## Search for a given maximum zone-centre phonon frequency without LO shift among crystals that contain caesium

Among 11 crystals that contain caesium, one is sought whose maximum zone-centre phonon frequency without LO shift equals 301 cm⁻¹, to within 20 cm⁻¹. Candidates are calculated one after another with r2SCAN, using VASP. Earlier calculations provide the volume per atom of each candidate, as listed in the following table.

```
candidate                   volume per atom (Å³)
Cs2Mg2SbP (P4mm)                            32.8
Cs2HI (P4/mbm)                              43.1
CsI (CsCl type)                             49.1
CsHg4As3 (P4/mmm)                           28.5
CsO2 (I4/mmm)                               23.1
Cs2PdCl6 (Fm-3m)                            30.4
CsGeI3 (cubic perovskite)                   41.7
CsCdCl3 (cubic perovskite)                  29.1
CsBiTe2 (R-3m)                              41.5
CsCd4P3 (P4/mmm)                            26.4
CsAsF6 (R-3m)                               17.4
```

The choice of candidates rests on earlier findings for crystals that contain caesium, according to which their volumes per atom and maximum zone-centre phonon frequencies without LO shift mostly vary in opposite directions.

The first candidate is CsI, and its maximum zone-centre phonon frequency without LO shift comes out at 58 cm⁻¹.

The value lies below the target. The next candidate is therefore CsGeI3, with a smaller volume per atom of 41.7 Å³, and its calculation yields 69 cm⁻¹.

This result is too low, so a crystal with a smaller volume per atom is taken next: Cs2Mg2SbP, whose volume per atom is 32.8 Å³. It gives 294 cm⁻¹.

This crystal thus satisfies the condition of the search, which ends here.